The question is at which share of Co replaced by Ru the mean nearest-neighbour distance of Co5Mo3 (R32) reaches 2.3832 Å, within 0.0080 Å. I answered it with r2SCAN calculations in VASP 6.6.1. Keep in mind that runs are only possible at 0, 20, 60, 80 and 100 %, so the answer has to be one of those settings.

The first setting tried is 0 %, which gives 2.3503 Å.

Since the first run used an extreme setting and its value was too low, the search can only move one way from there. The next run, with 60 %, gave 2.4448 Å.

A straight-line fit to the last two runs points to about 21 %. The nearest setting is 20 %, with a result of 2.3883 Å.

Good enough, as it's inside the tolerance, and the search ends there.